## Mg6Zn2CN (P4/mmm): solving for the biaxial strain in the (100) plane at a given in-plane stress

Find the biaxial strain in the (100) plane for which the in-plane stress of Mg6Zn2CN (P4/mmm) is −2.360 GPa, to within 0.200 GPa. The in-plane stress comes from PET-OMat-S calculations in UPET 0.3.1. The available settings are -1.6, -0.8, +0.8 and +1.6 %. There are no runs at any other setting.

The first run is at +1.6 % and gives 2.011 GPa. Current value: too high. The physics says that more stretching needs more tensile stress, so the next setting is +0.8 %, and it yields 1.054 GPa.

A linear estimate from the last two runs gives about −2.05 %. The closest available setting is −1.6 %, and it gives −2.395 GPa. Inside the tolerance. The search finishes after three runs.

Here are all the runs from above, in the order they were done.

```
strain (%)  in-plane stress (GPa)
1.6                         2.011
0.8                         1.054
−1.6                       −2.395
```